**HfCo5NiGe6 (Cmm2): setting the lattice parameter a by changing the pressure**

For HfCo5NiGe6 (Cmm2), the pressure is changed until the lattice parameter a is 4.88 Å, within 0.01 Å. All runs are done with PBEsol in VASP. Only the values 0, 5, 10 and 15 GPa can be sampled in the calculations.

We start at 0 GPa. The result is 5.00 Å.

The value so far is too high. We know that pressure usually shortens the lattice parameters. The next run therefore used 10 GPa. It gave 4.91 Å.

The last two runs, joined by a straight line, point to about 13.3 GPa. At 15 GPa, the nearest available setting, the result is 4.88 Å.

This is within the tolerance of the target. The search ends here.